We sought the crystal among 11 crystals of three elements whose mean nearest-neighbour distance is 1.9147 Å, within 0.0300 Å. The mean nearest-neighbour distance was calculated for one candidate at a time with LDA in VASP.

The table below gives the known mean atomic mass for each candidate.

| candidate | mean atomic mass (u) |
|---|---|
| Sr2HN (R-3m) | 48 |
| Hf3TiO8 (P-4m2) | 59 |
| LaCuSi (P6_3/mmc) | 77 |
| In4CoPd (P4/mmm) | 104 |
| B2PN (R3m) | 17 |
| Zn5CdS6 (P3m1) | 53 |
| LaPd2As2 (I4/mmm) | 100 |
| W2MoO9 (P4/mmm) | 51 |
| SrPd2As2 (I4/mmm) | 90 |
| VAlO3 (cubic perovskite) | 25 |
| SrZrO3 (R-3c) | 45 |

For crystals of three elements, earlier results indicate that the mean nearest-neighbour distance is mostly larger where the mean atomic mass is higher. The choice of candidates follows this trend.

We started with SrPd2As2, which gave 2.6687 Å. To lower the result, the next candidate needed a lower mean atomic mass. VAlO3, with 25 u, gave 1.9243 Å. It is therefore the crystal that was looked for. The search required two runs.